To find which of 10 crystals that contain sulfur has a density of 5.360 g/cm³ within 0.070 g/cm³, I calculated the candidates one by one with PET-MAD-S 1.6 in UPET 0.3.1.

Each candidate's mean atomic mass is known in advance, as shown in the table below.

```
candidate,structure,mean atomic mass (u)
Ba2SI2,Ibam,112.1
Na2LiS3,Amm2,24.8
AlGaIn2S6,Cm,51.9
GaAgSeS,Cc,72.2
Zr2HfNbS8,C222,59.2
InCd2AgS4,Pmn2_1,72.0
SnPb4SeS4,Imm2,115.5
In2CuAgS4,I-4,66.2
SnBiSbS4,I-4m2,82.5
Ge8Sn4Te8SeS3,P3m1,93.8
```

To choose among the candidates, I relied on earlier results for crystals that contain sulfur: in these, the density is mostly higher where the mean atomic mass is higher. Starting with Na2LiS3, I obtain 2.000 g/cm³. Since the result falls short of the target, the next candidate has a higher mean atomic mass. I took Ge8Sn4Te8SeS3 (93.8 u) and obtained 5.635 g/cm³. From a linear estimate based on the last two results, the target corresponds to a mean atomic mass near 88.6 u. The closest remaining candidate is SnBiSbS4, with 82.5 u. Its result is 5.359 g/cm³. This crystal is therefore the one I was looking for.